## Looking through films that contain arsenic for a set value of ionisation energy

This search goes through 14 films that contain arsenic one at a time, calculating the ionisation energy with r2SCAN+D3(BJ)-ATM in the unnamed code, until one reaches 5.13 eV within 0.05 eV. The mean nearest-neighbour distance of each candidate is known from earlier calculations:

```
candidate         crystal structure    film  mean nearest-neighbour distance (Å)
Al6As5P(10-10)                 P31m   6.0 Å                               2.4058
AlGaIn4As6(010)                  Cm  18.9 Å                               2.5137
La5As4P(010)                   Immm   9.1 Å                               3.0215
In4AsP3(11-20)                 P3m1  10.5 Å                               2.5384
BaCd2As2(10-11)               P-3m1  13.9 Å                               2.7988
Ga2BSbAs2(11-20)               P3m1   9.7 Å                               2.2680
AlInSbAs(11-20)                P3m1  15.3 Å                               2.5396
AlGa3As2P2(010)                  Cm   9.8 Å                               2.3599
Ag3AsS4(100)                 Pmn2_1  11.6 Å                               2.2956
Al3InBAs5(11-20)                R3m   7.9 Å                               2.3355
Ga2InAs3(100)                  Imm2  10.2 Å                               2.4646
CdGeAs2(110)                  I-42d  16.8 Å                               2.4681
Ga2SbAs(11-20)                 P3m1   4.2 Å                               2.4440
AlGa2As3(100)                  Imm2   6.0 Å                               2.4324
```

Among films that contain arsenic, a larger mean nearest-neighbour distance has mostly gone with a lower ionisation energy in earlier results. The search uses this as a guide.

First up is AlGa2As3(100), which gives 5.37 eV. That is too high, so a crystal with a larger mean nearest-neighbour distance is next: In4AsP3(11-20), whose mean nearest-neighbour distance is 2.5384 Å. It gives 5.43 eV. The result for In4AsP3(11-20) moved away from the target, against the rule of thumb, so mean nearest-neighbour distance is not all that counts. The search goes on. Since that is too high, AlInSbAs(11-20) is run next for its larger mean nearest-neighbour distance (2.5396 Å). It gives 5.08 eV. This is within tolerance, so the answer is AlInSbAs(11-20), with 5.08 eV against a target of 5.13 eV. In all, three runs were needed.